A search was made among 9 crystals that contain indium for a band gap of 0.557 eV, within 0.040 eV, with each candidate calculated in turn using r2SCAN+rVV10 in VASP. Before these calculations, the structures were relaxed with PBEsol.

The table below gives the known mean atomic mass of each candidate.

```
candidate	structure	mean atomic mass (u)
In3SbP2	Imm2	88
AlIn3Sb4	I-42m	107
GaIn3Sb3As	Pmm2	107
GaInB2N4	Cm	33
AlIn2Sb2As	Imm2	96
InS	Pnnm	73
In2AsP	P-4m2	84
InFe3O6	R3	38
InAgSe2	I-42d	95
```

In earlier results for crystals that contain indium, crystals whose mean atomic mass was higher mostly had a smaller band gap. Candidates were chosen with this in mind.

1. InS was calculated first, and its band gap was found to be 1.264 eV.
2. The value lay above the target, so the search moved to a higher mean atomic mass. For AlIn2Sb2As, with 96 u, the calculation gave 0.411 eV.
3. A linear estimate based on the last two results gave a mean atomic mass of about 92 u. The candidate InAgSe2, with 95 u, was closest and resulted in 0.295 eV.
4. The outcome for InAgSe2 did not follow the rule of thumb, showing that the mean atomic mass was only a partial guide, and the search continued. To raise the result, a candidate with a lower mean atomic mass was selected, namely In2AsP (84 u). It gave 0.575 eV.

This crystal satisfied the requirement of 0.557 eV, and the search closed after four runs.